The runs below search 12 crystals with the rock-salt structure for one with a Fermi velocity of 8.5 ×10⁵ m/s, within 0.2 ×10⁵ m/s. Candidates are taken in turn, and each is calculated with PBE in SIESTA.

Values of the mean nearest-neighbour distance for all candidates, taken from earlier calculations, appear in the following table.

```
candidate  mean nearest-neighbour distance (Å)
TaC                                       2.24
GeSb                                      2.93
NiC                                       2.04
GaP                                       2.60
ZrAs                                      2.74
CdAs                                      2.84
ZrC                                       2.36
MoN                                       2.17
AuS                                       2.63
NiH                                       1.86
InSe                                      2.99
MnO                                       2.24
```

Since earlier results for crystals with the rock-salt structure show that those with a larger mean nearest-neighbour distance mostly also have a higher Fermi velocity, the mean nearest-neighbour distance served as a guide in choosing the next candidate. The search begins with NiH, and the calculation gives 4.0 ×10⁵ m/s. To bring the value up, the search turns to ZrC, which has a larger mean nearest-neighbour distance of 2.36 Å. Its result is 5.6 ×10⁵ m/s. Being below the target, this calls for a larger mean nearest-neighbour distance. The next candidate is therefore ZrAs, whose mean nearest-neighbour distance of 2.74 Å leads to 7.2 ×10⁵ m/s. Since the value lies below the target, the search moves to a larger mean nearest-neighbour distance and takes GeSb (2.93 Å), which yields 14.0 ×10⁵ m/s. Drawing a straight line through the two most recent results places the target near a mean nearest-neighbour distance of 2.78 Å. The nearest remaining candidate is CdAs (2.84 Å), which yields 8.4 ×10⁵ m/s. This crystal is the one that was looked for, and the search stopped here.